**Finding a crystal with a wanted volume per atom among crystals that contain lutetium**

This part looks for a crystal among 12 crystals that contain lutetium whose volume per atom is 12.6 Å³, with a tolerance of 0.6 Å³. Candidates are calculated one after the other with SevenNet-0, using SevenNet 0.13.0.

The mean atomic mass of each candidate is already known and is listed in the table below.

| candidate | mean atomic mass (u) |
|---|---|
| Lu4ScAl2GaO12 (R3) | 53.0 |
| LuN (rock salt) | 94.5 |
| LuGa2Ni2C (I4/mmm) | 74.0 |
| LuC2 (I4/mmm) | 66.3 |
| LuPd3 (Cu3Au type) | 123.6 |
| LuVSe4 (I4_1/amd) | 90.3 |
| LuPb2AsSe6 (P4/mmm) | 113.8 |
| LuAl2GaO6 (R3) | 39.5 |
| LuAlBi2O6 (P4/mmm) | 71.6 |
| Lu3PbS4 (Pm-3m) | 107.5 |
| Lu3ScS4 (Pm-3m) | 87.3 |
| LiLu2Pt (Heusler) | 138.0 |

Previous results for crystals that contain lutetium indicate that the volume per atom is mostly larger where the mean atomic mass is higher. This relation guided the search. The search starts with LuVSe4, which gives 27.2 Å³. The value is too high. The next choice is therefore LuAl2GaO6, which has a lower mean atomic mass of 39.5 u, and its result is 10.2 Å³. A linear estimate points to a mean atomic mass of about 46.7 u. Among the remaining crystals, Lu4ScAl2GaO12 is closest (53.0 u). For it, 11.7 Å³ is found. The last two results give a straight line. The target lies at a mean atomic mass of about 61.1 u. Of the candidates left, LuC2 is closest (66.3 u). It gives 12.8 Å³. Since this lies within the tolerance, this crystal is the one being searched for.